### Matching a wanted mean nearest-neighbour distance within a set of crystals of three elements

Which of 16 crystals of three elements has a mean nearest-neighbour distance of 2.699 Å, within 0.030 Å? We calculate the mean nearest-neighbour distance one candidate at a time with PBE in VASP 6.6.1.

The table below gives the known mean atomic mass of every candidate.

| candidate | structure | mean atomic mass (u) |
|---|---|---|
| Pt8Si3Ge | Pm | 143.1 |
| HfWO4 | Cmmm | 71.1 |
| Ga7Sb3P4 | Cm | 69.8 |
| AlIn4As5 | I-4 | 86.1 |
| MoSiC | I4mm | 45.3 |
| Mn2Fe2N | Cmmm | 47.1 |
| AlAuS2 | P6_3/mmc | 72.0 |
| CdPbS2 | P3m1 | 95.9 |
| Eu2SeS | R-3m | 103.7 |
| EuAgO2 | R-3m | 73.0 |
| B4AsN3 | Cm | 20.0 |
| Nb2CoIr | P4/mmm | 109.2 |
| NbCo2Cu | P4/mmm | 68.6 |
| In3Au5S4 | C2/m | 121.5 |
| Mg3ZnO4 | R3m | 25.3 |
| HfNb4N5 | I4/mmm | 62.0 |

Earlier results for crystals of three elements point to a trend. A higher mean atomic mass mostly comes with a larger mean nearest-neighbour distance, so we pick candidates accordingly. For HfNb4N5, the first crystal calculated, the mean nearest-neighbour distance is 2.205 Å. The result is below the target, which points to a crystal with a higher mean atomic mass. For Nb2CoIr, with a mean atomic mass of 109.2 u, the value obtained is 2.713 Å. This crystal meets the target, and the search ends after two runs.